Which of 10 crystals of space group P-62m has a density of 11.147 g/cm³, within 0.300 g/cm³? The density is calculated for one candidate at a time with PET-MAD-S 1.6 in UPET.

Each candidate is listed below together with its known mean atomic mass.

| candidate | mean atomic mass (u) |
|---|---|
| TiCrP | 43.61 |
| Hf3Sb2S3 | 109.40 |
| CaHgAs | 105.20 |
| Ta5NbN6 | 90.14 |
| Y3GeF5 | 48.26 |
| HfRhSi | 103.16 |
| Y3CF5 | 41.52 |
| Y3SiF5 | 43.31 |
| Ni6Ge2P | 58.71 |
| TiRuC | 53.65 |

Earlier results for crystals of space group P-62m show that those with a higher mean atomic mass mostly also have a higher density. This relation guides the choice of the next candidate.

The first candidate is TiCrP, with a density of 5.695 g/cm³.

The last value being too low, HfRhSi follows, with a higher mean atomic mass of 103.16 u. It returns 11.032 g/cm³.

With this result inside the tolerance, the crystal is identified and the search stops.